This part looks for the pressure that gives AlB3N4 (C2/m) a lattice parameter b of 2.599 Å, within 0.002 Å. All runs use r2SCAN+D3(BJ) in VASP. The settings we can compute are limited to 0, 2, 4 and 6 GPa.

The first run, at 0 GPa, gives 2.613 Å. So far the result is too high. We know that pressure usually shortens the lattice parameters, and that points the search toward 4 GPa. The run with 4 GPa gave 2.588 Å.

A linear estimate based on the last two runs gives about 2.2 GPa. The closest available choice is 2 GPa, which yields 2.598 Å. This meets the target of 2.599 Å within the tolerance, so no further runs are needed.